### Finding the biaxial strain in its plane that gives InSnBiTe4 (single layer) a chosen band gap

Our aim is a band gap of 0.348 eV for InSnBiTe4 (single layer), within 0.004 eV, by choosing the biaxial strain in its plane. We find the right setting through PBE calculations done with GPAW. Calculations can be run only at the settings -0.75, 0, +0.75 and +1.5 %.

At 0 %, the first calculation yields 0.319 eV. We are too low so far, but one point alone does not show the direction. A run at +0.75 % gives 0.349 eV. With this, the target of 0.348 eV is met within the tolerance, and we stop. An interpolation between the runs places 0.348 eV exactly at about +0.725 %.